Adjusting share of Ag replaced by Cd to set the density of InAg3 (Cu3Au type)

The question is at which share of Ag replaced by Cd the density of InAg3 (Cu3Au type) equals 9.154 g/cm³, to within 0.080 g/cm³. It is answered by r2SCAN calculations carried out in the unnamed plane-wave code. Runs are available only at the following settings: 0, 16.7, 50, 83.3 and 100 %.

At 83.3 %, the calculated value is 8.527 g/cm³. Since the value falls short of the target and a single point gives no slope, a run at 50 % follows. Result: 9.167 g/cm³. The tolerance is met. No further runs are made. The exact target value of 9.154 g/cm³ lies at about 50.7 %, according to interpolation between runs.